The question here is which of 15 crystals that contain gold has a shear modulus of 13 GPa, within 1 GPa. The shear modulus was calculated with PET-MAD-S 1.6 in UPET, for one candidate at a time. Earlier calculations give the volume per atom of every candidate. These values are collected in the table below.

| candidate | volume per atom (Å³) |
|---|---|
| InAu3Bi4 (P-3m1) | 27.1 |
| AlAuN2 (R3m) | 12.5 |
| Ga3Au2Ir2Sn3 (Pm) | 19.6 |
| Cs2AuAsCl6 (P4/mmm) | 29.0 |
| Ag3Au3Sn2 (Pmn2_1) | 19.2 |
| In2AuSn2Sb (R3m) | 27.5 |
| MgAu (CsCl type) | 17.6 |
| In3Ag7Au2 (Amm2) | 18.9 |
| InAuS2 (P3m1) | 24.5 |
| Cu3Au2PdSn6 (R3) | 20.4 |
| La2Au2GePb (P3m1) | 25.8 |
| MgAuF3 (cubic perovskite) | 12.2 |
| Ga2Au (antifluorite) | 18.8 |
| InAuSn2 (P4/mmm) | 23.6 |
| CaAu2Sn2 (C2/m) | 24.5 |

For crystals that contain gold, earlier results indicate that the shear modulus is mostly lower where the volume per atom is larger. The choice of candidates follows this trend.

The first candidate is Cu3Au2PdSn6, whose shear modulus comes out as 25 GPa. The value lies above the target. A crystal with a larger volume per atom is therefore next: La2Au2GePb, whose volume per atom is 25.8 Å³. It gives 25 GPa. Since the result is too high, we moved to a larger volume per atom and calculated Cs2AuAsCl6 (29.0 Å³), obtaining 13 GPa. That matches the target of 13 GPa, so this is the crystal sought, found after three runs.